Aim: among 15 crystals of space group Imm2, find one with an effective hole mass of 1.21 mₑ, within 0.07 mₑ. Candidates are calculated one by one with PBE in VASP. Known minimum direct gap per candidate, taken from previous calculations:

| candidate | minimum direct gap (eV) |
|---|---|
| Ga5SbP4 | 0.49 |
| Zn2CdTeS2 | 0.61 |
| NaLiC2 | 3.54 |
| Al5Sb2As2P | 0.64 |
| Zr2HfGeO8 | 2.12 |
| CaZn6O7 | 1.00 |
| ZnSiO3 | 2.30 |
| B5SbP4 | 0.56 |
| Al4GaAs2P3 | 1.47 |
| Al5SbP4 | 0.58 |
| Cd4PbSe5 | 1.38 |
| Al2GaSb3 | 0.70 |
| ZrTi2SnO8 | 1.79 |
| Si3Ge3N8 | 2.10 |
| Al4GaIn2P7 | 1.38 |

Guide for the search: in crystals of space group Imm2, earlier results pair a larger minimum direct gap mostly with a larger effective hole mass.

The first candidate, Al2GaSb3, gives 0.11 mₑ. Since the value is below the target, ZrTi2SnO8 follows, with its larger minimum direct gap of 1.79 eV. It gives 2.11 mₑ. Since the value is above the target, CaZn6O7 follows, with its smaller minimum direct gap of 1.00 eV. It gives 1.23 mₑ. This crystal meets the target within tolerance, found after three runs. End of search.